This section determines, by calculation with PBEsol in GPAW, the biaxial strain in the (0001) plane that gives ZrWC2 (P-6m2) a density of 10.45 g/cm³ to within 0.04 g/cm³. At settings other than -2, -1, 0, +1 and +2 %, no runs could be done.

The calculation at 0 % serves as a starting point and gives 10.79 g/cm³. The current result is too high, and stretching a crystal usually lowers its density. This fixes the side on which the next setting is chosen. At +1 % the calculation gives 10.61 g/cm³. A straight line fitted through the two latest points meets the target near +1.9 %. The closest setting available, +2 %, yields 10.44 g/cm³. This lies within the tolerance, and the search ends after three runs.

For reference, the complete sequence of runs is given below.

| strain (%) | density (g/cm³) |
|---|---|
| 0 | 10.79 |
| 1 | 10.61 |
| 2 | 10.44 |